## HfO2 (P4_2/nmc): biaxial strain in the (110) plane required for a target volume per atom

The question is at which biaxial strain in the (110) plane the volume per atom of HfO2 (P4_2/nmc) reaches 10.64 Å³, within 0.03 Å³. Calculations with PBEsol in VASP answer it. Runs could be performed at -2, -1, 0, +1 and +2 % and at no other settings.

At 0 %, the first run yields 10.79 Å³. Since stretching a crystal usually gives it more volume and the present value is too high, -2 % is the natural next setting. It yields 10.45 Å³. By a linear estimate from the last two runs, the target lies at about -0.9 %. The nearest setting, -1 %, yields 10.62 Å³. This falls within the tolerance, which concludes the search.